Finding the biaxial strain in the (11-20) plane at which Al3In2As3P2 (R3m) reaches a chosen band gap

Using VASP with PBEsol, several runs were made to find the biaxial strain in the (11-20) plane at which Al3In2As3P2 (R3m) has a band gap of 0.887 eV, allowing a difference of 0.001 eV. No settings other than -1.5, -1, -0.5 and 0 % can be used in the calculations.

A first run is made at 0 %, and it gives 0.889 eV. Since the first result was too high and it came from the setting at the very end of the range, the search had to move in the only direction left. This led to −0.5 %, which gave 0.887 eV. With this value inside the tolerance, the search is finished.